## Determination of the share of Ge replaced by C that yields a target mean nearest-neighbour distance in SiGe (wurtzite)

At which share of Ge replaced by C does the mean nearest-neighbour distance of SiGe (wurtzite) attain 1.8778 Å, within a tolerance of 0.0300 Å? This question is addressed by PET-MAD-S 1.6 calculations in UPET 0.3.1. In the present work, only the settings 0, 25, 50, 75 and 100 % were accessible to calculation.

The first run, at 25 %, gives 2.1584 Å. The first value is above the target, and a single point cannot show the trend. A run at 50 % therefore follows, giving 2.0387 Å.

A straight line through the last two runs reaches the target at approximately 84 %. The nearest available setting, 75 %, gives 1.9502 Å. From a linear estimate through the last two points, the target is expected near 95 %. We therefore run at 100 %, the closest available setting, and obtain 1.8852 Å. The value thus meets the target of 1.8778 Å within the stated tolerance, and the search ends here after four runs.